# How I found the biaxial strain in the (010) plane for a chosen density in TaReTe2S2 (Imm2)

I searched for the biaxial strain in the (010) plane at which the density of TaReTe2S2 (Imm2) comes to 8.334 g/cm³, with a tolerance of 0.020 g/cm³, running r2SCAN in VASP. I can only run the calculations at -1.5, 0, +1.5 and +3 %, so the answer has to come from one of those settings.

I started at 0 % and got 8.223 g/cm³. At this point the value is too low. Since stretching a crystal usually lowers its density, I moved to −1.5 %, which gave 8.338 g/cm³. That is within the tolerance, so I stopped there.